Screening crystals that contain selenium for a specified mean nearest-neighbour distance

Which of 11 crystals that contain selenium has a mean nearest-neighbour distance of 2.54 Å, within 0.01 Å? The mean nearest-neighbour distance is calculated with SevenNet-0+D3(BJ) in SevenNet, one candidate at a time.

Each candidate is listed with its known mean atomic mass:

```
candidate           mean atomic mass (u)
La2SeO2 (P-3m1)                    77.76
HgCdSe2 (P3m1)                    117.74
WMoTe2Se2 (P-6m2)                 115.49
W2Te2SeS (P3m1)                   122.32
Ga2Tl2TeSe3 (P3m1)                114.09
Zn3CdSe2S2 (P3m1)                  66.33
Al2GaInSe6 (R3)                    71.23
In4TeSeS2 (R3m)                    91.25
BiSbTe2Se (R3m)                   132.98
Al2CdSe4 (I-4)                     68.89
VCu3Se4 (P-43m)                    69.68
```

Among crystals that contain selenium, those with a higher mean atomic mass have mostly had a larger mean nearest-neighbour distance in earlier results, and the search uses this.

The first candidate is Zn3CdSe2S2, with a mean nearest-neighbour distance of 2.41 Å. The value falls short of the target, so the next candidate has a higher mean atomic mass. In4TeSeS2, at 91.25 u, gives 2.64 Å. Drawing a straight line through the two most recent results points to a mean atomic mass of roughly 80.42 u. Among the candidates left, La2SeO2 lies closest, at 77.76 u, and its calculation returned 2.54 Å. That is close enough to the target, and this crystal is the one looked for.